Calculations with LDA (VWN) in FLEUR were made, one candidate at a time, to find which of 14 crystals that contain zirconium reached a Fermi velocity of 4.59 ×10⁵ m/s, within 0.20 ×10⁵ m/s. Prior to these calculations, PBEsol had been used to relax the crystal structures. The mean atomic mass of each candidate was already known and is listed in the following table.

```
candidate           mean atomic mass (u)
ZrNbSi2 (Pmmm)                     60.08
ZrNi2Sb (Heusler)                  82.59
ZrTaN2 (P-6m2)                     75.05
ZrSe2 (fluorite)                   83.06
ZrHfCN (P4/mmm)                    73.93
ScZrGaAu (F-43m)                  100.72
ZrAlSiC (P4/mmm)                   39.58
ZrWN2 (P-3m1)                      75.77
Zr2CO (R-3m)                       52.61
ZrC (rock salt)                    51.62
ZrTiN2 (R-3m)                      41.78
ZrTiN2 (P-6m2)                     41.78
Zr3Cd (Cu3Au type)                 96.52
ZrHfSiC (P4/mmm)                   77.45
```

For crystals that contain zirconium, a higher mean atomic mass had mostly coincided with a lower Fermi velocity in earlier results, so candidates were selected with this in mind.

The calculation for ZrTiN2 (R-3m), the first candidate, gave 6.93 ×10⁵ m/s. As the result lay above the target, ZrTaN2 was taken next for its higher mean atomic mass of 75.05 u, and it gave 4.60 ×10⁵ m/s. It was thus the crystal the search had aimed at, and no further candidates were examined.